## Adjustment of share of Al replaced by B to reach a specified Debye temperature for AlN (wurtzite)

A target Debye temperature of 1818.4 K for AlN (wurtzite), within 50.0 K, is approached by varying the share of Al replaced by B, with each run computed using PET-OMAD-S in UPET 0.3.1. Calculations were restricted to 0, 50, 75 and 100 %.

The first run, at 50 %, gives 1148.6 K.

Being too low, this value is followed by a second run at 75 %, which is needed to determine the direction of change and gives 1356.7 K.

Proceeding further in the same direction, a calculation at 100 % is performed and gives 1834.6 K.

The tolerance is therefore satisfied, and the search was completed after three runs.

Interpolation between the runs places a value of exactly 1818.4 K at about 99.2 %.